### Screening crystals that contain lithium for a target band gap

r2SCAN calculations in GPAW, done one candidate at a time, are used to find which of 9 crystals that contain lithium has a band gap within 0.3 eV of 3.6 eV. The crystal structures used here had been relaxed beforehand with PBEsol.

The table gives the known mean atomic mass of every candidate.

```
candidate  structure  mean atomic mass (u)
LiAgSe          P2_1                    65
LiRh2Sn      Heusler                    83
LiF         wurtzite                    13
LiSbTe2         R-3m                    96
LiTaO3           R3c                    47
Li2PbO3       Cmc2_1                    45
CsLiTa2O6      Fm-3m                    60
LiF        rock salt                    13
LiIO3           P6_3                    36
```

We can use a trend from earlier results for crystals that contain lithium: those with a higher mean atomic mass mostly show a smaller band gap.

Starting with LiAgSe, we obtain 0.3 eV.

The result is too low. Going to a lower mean atomic mass leads us to Li2PbO3 (mean atomic mass 45 u), with a result of 1.5 eV.

Because the last result is too low, the next choice is LiIO3, a crystal with a lower mean atomic mass (36 u). It gives 3.7 eV.

This matches the target of 3.6 eV within the tolerance, so this crystal is the one we were looking for, found after three runs.